A target net spin moment per atom among crystals that contain ruthenium

Let's search 13 crystals that contain ruthenium for one whose net spin moment per atom comes to 0.715 μB, within 0.040 μB, calculating one candidate at a time with MS2 in VASP 6.6.1. These calculations start from structures relaxed earlier with another method, namely PBEsol. Earlier calculations have the density of states near the Fermi level for all the candidates, listed below.

```
candidate   structure  DOS within 0.2 eV of the Fermi level (states/eV per atom)
AlRuSb2O6        C2/m                                                      0.217
Co3Cu2Ru         Pmmm                                                      0.815
FeRu             R-3m                                                      0.950
Co3Au3Ru2        P4mm                                                      0.922
Ba2TaRuO6      P4/mmm                                                      0.205
Co3Ni2Ru         Pmmm                                                      0.928
Co3Ni3Ru2       P-4m2                                                      0.819
FeRu        CsCl type                                                      0.983
CoNiPtRu         Pmmm                                                      1.016
La2AlRuO6        I4/m                                                      0.343
FeRu           P4/nmm                                                      0.948
CoPtRu2Si4         Pm                                                      0.200
ZrRuPb2O6        Amm2                                                      0.204
```

Going by earlier results for crystals that contain ruthenium, those whose density of states near the Fermi level is higher mostly have a net spin moment per atom that is larger. That steers the next pick.

First up is AlRuSb2O6, at 0.098 μB. This undershoots. The search turns to Co3Cu2Ru, whose density of states near the Fermi level is higher at 0.815 states/eV per atom. The result is 0.976 μB. The result exceeds the target, and the search turns to a lower density of states near the Fermi level. The choice is La2AlRuO6, at 0.343 states/eV per atom, which yields 0.102 μB. So this is where the search ends up after three runs. From the results so far and the rule we used to steer it, the crystal we want should have a density of states near the Fermi level between 0.343 states/eV per atom and 0.815 states/eV per atom, with 0.715 μB as the goal. None of the candidates we haven't tried yet falls inside that range. The closest result was for Co3Cu2Ru, at 0.976 μB.